The task is to find the pressure at which BeSe (zinc blende) has a lattice parameter a of 5.061 Å, to within 0.010 Å, using calculations with PBE in VASP 6.6.1. Keep in mind that runs are available only at 0, 3, 6 and 12 GPa, so the answer has to be one of these values.

At 0 GPa, where we start, the calculation gives 5.181 Å.

Our current result is too high, and we know that pressure usually shortens the lattice parameters. This tells us which side of the range to search, and the next run, with 6 GPa, gives 5.062 Å.

That is close enough to the target of 5.061 Å, and the search stops after two runs.